## Finding the right pressure for a chosen lattice parameter c in Ni2SiGe (P2_1/m)

At which pressure does the lattice parameter c of Ni2SiGe (P2_1/m) reach 5.741 Å, to within 0.007 Å? Calculations with PW91 in SIESTA can answer that. Here the choice is restricted: a run can be set up at 0, 2.5, 5 and 7.5 GPa, but nowhere else.

The search opens at 0 GPa, with a result of 5.782 Å. The result so far is too high, and physics points the way: pressure usually shortens the lattice parameters. Moving accordingly to 5 GPa gives 5.691 Å. By a linear estimate from the last two runs, the target lies near 2.3 GPa. The run at 2.5 GPa, the nearest setting available, gives 5.739 Å. With that, the target of 5.741 Å is met within the tolerance after three runs.